Among 13 crystals that contain iodine, I looked for one with a band gap of 4.628 eV within 0.200 eV, calculating the band gap with HSEsol in VASP for one candidate at a time. I took the crystal structures from earlier relaxations performed with PBEsol.

The table below gives the known mean atomic mass of every candidate.

| candidate | mean atomic mass (u) |
|---|---|
| Rb4IBr3 (Pm-3m) | 88.56 |
| RbAuI3 (C2/m) | 132.63 |
| InAgI2 (I4/mcm) | 119.12 |
| CsGeI3 (R3m) | 117.25 |
| Ca2SbI (R-3m) | 82.20 |
| ScSnSe2I (I-4m2) | 89.70 |
| RbAuIBr2 (P-1) | 113.83 |
| AgI (wurtzite) | 117.39 |
| KAl4IO6 (P6/mmm) | 30.83 |
| LuCuIN (P3m1) | 94.86 |
| ScGeSe2I (I-4m2) | 80.49 |
| InTlAg2I4 (I422) | 130.32 |
| KLiIBr (R3m) | 63.21 |

Within crystals that contain iodine, earlier calculations show that the band gap mostly moves against the mean atomic mass, such that a higher mean atomic mass means a smaller band gap. The search followed this trend.

I began with LuCuIN and found a band gap of 2.249 eV.

Since the result is below the target, the next candidate was KLiIBr, with a lower mean atomic mass of 63.21 u. This gave 4.610 eV.

This crystal is therefore the one I was looking for.